Goal: the biaxial strain in the (100) plane at which the effective electron mass of GeS2 (I-42d) reaches 0.78 mₑ, within 0.01 mₑ. Calculations with PBEsol in GPAW 26.7.0 answer this. Runs are possible only at -1, 0, +1 and +2 %.

We start at 0 % and obtain 0.82 mₑ. This is too high, and one run does not show which way to go, so a second run follows at +1 %. It gives 0.87 mₑ.

A straight line through the last two results meets the target at about −0.8 %, so we run at the nearest available setting, −1 %, and get 0.78 mₑ. That lies within tolerance of the target of 0.78 mₑ. The search ends after three runs.